Tuning the volume per atom of Si4SnC5 (P3m1) through the strain along [0001] under uniaxial stress

At what strain along [0001] under uniaxial stress does the volume per atom of Si4SnC5 (P3m1) come to 11.718 Å³, within a tolerance of 0.020 Å³? This is settled by calculations at the MACE-MPA-0 level in MACE. Calculations are, however, available only at -2, -1, 0, +1 and +2 %, so the answer must be drawn from these settings alone.

A first calculation at 0 % produces 11.636 Å³. +2 % is the setting taken next. The reasoning is straightforward: the value is at present too low, and stretching a crystal usually gives it more volume. At +2 % the calculation gives 11.796 Å³. A straight line through the last two runs reaches the target at about +1.0 %. The nearest available setting is +1 %, which gives 11.715 Å³. With the target met to within the tolerance, nothing further is required.